## Finding the biaxial strain in the (0001) plane at which AlInO3 (R3m) has a given band gap

Find the biaxial strain in the (0001) plane for which the band gap of AlInO3 (R3m) equals 2.37 eV, within 0.01 eV. The calculations use PBEsol and run in Quantum ESPRESSO 7.5. The allowed settings are -1.5, -1, -0.5 and 0 %. We cannot run a calculation at any other setting.

Start with -1 %. The calculation returns 2.32 eV. Too low. With one point we cannot tell which way to move. So we try 0 %. The result is 2.21 eV. A linear estimate from the last two runs gives about -1.45 %. The nearest available setting is -1.5 %. There we get 2.37 eV. This meets the target of 2.37 eV within the tolerance. The search took three runs.